The question is which of 8 crystals of space group C2/c that contain fluorine has a band gap of 0.97 eV, within 0.20 eV. To answer it, the band gap is calculated with PBEsol in VASP 6.6.1, one candidate after the other. For each candidate, the formation energy is already available from earlier calculations.

| candidate | formation energy (eV/atom) |
|---|---|
| AlTlF4 | -2.9934 |
| Li3HF2 | -2.1163 |
| K2HfF6 | -3.4781 |
| Mo2F5 | -1.7536 |
| Cd2HgF6 | -1.9187 |
| CsReN2F2 | -1.0568 |
| RbLiF2 | -2.8169 |
| Cr2F5 | -2.4071 |

Earlier results indicate that, for crystals of space group C2/c that contain fluorine, the band gap is mostly smaller where the formation energy is higher. The choice of candidates follows this pattern.

For Li3HF2, the first candidate, the calculated band gap is 6.13 eV. The result lies above the target. The next candidate therefore has a higher formation energy: CsReN2F2, at -1.0568 eV/atom, which gives 1.06 eV. This crystal meets the target within the tolerance, which ends the search after two runs.